## Finding the biaxial strain in the (110) plane that gives HfTa2NbC4 (I4/mmm) the wanted density

At which biaxial strain in the (110) plane does HfTa2NbC4 (I4/mmm) have a density of 12.169 g/cm³? We accept a deviation of 0.020 g/cm³. The calculations use PET-MAD-S 1.6 in UPET 0.3.1. You can run the calculation at 0, +0.75, +1.5 and +2.25 %, but at no other setting.

We start at 0 %. The result is 12.419 g/cm³. So far the result is too high. We use a known fact here: stretching a crystal usually lowers its density. This points to +0.75 %, which gives 12.295 g/cm³. A straight line through the last two runs reaches the target at about +1.51 %. The nearest available setting is +1.5 %. It gives 12.174 g/cm³. This is within the tolerance, so the search ends.